Which of 10 crystals that contain arsenic has an effective hole mass of 0.728 mₑ, within 0.020 mₑ? The effective hole mass is calculated with rVV10 in the unnamed plane-wave code, one candidate at a time. We start from earlier calculations of the minimum direct gap. The table gives it for every candidate.

| candidate | structure | minimum direct gap (eV) |
|---|---|---|
| AsSe2 | C2 | 0.80 |
| AlBAs2 | Amm2 | 0.75 |
| ScPbAsI2 | P-6m2 | 0.84 |
| Ge2As2Te5 | P-3m1 | 0.41 |
| GaAsP2Se6 | R3 | 0.83 |
| LuPbAsI2 | P-6m2 | 0.81 |
| BiSbAs2O8 | Pm | 3.09 |
| Ga2B2AsN3 | Pmm2 | 1.12 |
| GaAsP2S6 | R3 | 1.26 |
| B6AsN5 | R32 | 1.65 |

For crystals that contain arsenic, minimum direct gap and effective hole mass mostly rise together in earlier results. A larger minimum direct gap thus points to a larger effective hole mass. This rule is limited to crystals that contain arsenic. We start with GaAsP2S6, which gives 0.944 mₑ. This is too high. The next candidate should have a smaller minimum direct gap. ScPbAsI2, at 0.84 eV, gives 0.718 mₑ. This crystal meets the target. No further candidates are needed.